For In2AgAu6Pd (P3m1), the question was which pressure would bring the volume per atom to 19.947 Å³, within 0.040 Å³. Runs with PBE in the unnamed code were made to settle it. Only 0, 1, 2 and 4 GPa were open to calculation, so the answer had to be chosen from among these values.

We began at 0 GPa and obtained 20.682 Å³. Given a value that was too high, and given that pressure lowers the volume per atom, the search moved to 2 GPa. The calculation returned 20.276 Å³. Drawing a straight line through the last two results, we estimated the target at about 3.6 GPa. We ran at 4 GPa, the nearest available setting, and obtained 19.920 Å³. The value was within the tolerance of the target, which ended the search.

The following table summarises the runs in the order in which they were done.

| pressure (GPa) | volume per atom (Å³) |
|---|---|
| 0 | 20.682 |
| 2 | 20.276 |
| 4 | 19.920 |